Finding the pressure that gives Rb2Te (P6_3/mmc) a chosen mean nearest-neighbour distance

For Rb2Te (P6_3/mmc), the pressure is sought at which the mean nearest-neighbour distance comes to 3.41 Å (within 0.01 Å). The runs use LDA in GPAW 26.7.0. The accessible settings are limited to 0, 1.5, 3, 4.5 and 6 GPa.

The first run, at 0 GPa, gives 3.54 Å. The result so far is too high. As pressure usually brings the atoms closer together, the search moves to 1.5 GPa, which yields 3.45 Å.

The step helped but did not reach the target. A run further on, at 4.5 GPa, yields 3.34 Å. A linear estimate from the last two runs gives about 2.6 GPa. The next run uses the nearest setting, 3 GPa, and gives 3.39 Å. Result: no setting qualifies. The neighbours 1.5 GPa and 3 GPa bracket 3.41 Å without reaching the tolerance. 3 GPa is nearer, with 3.39 Å. On a straight line between them, 3.41 Å is reached at about 2.5 GPa.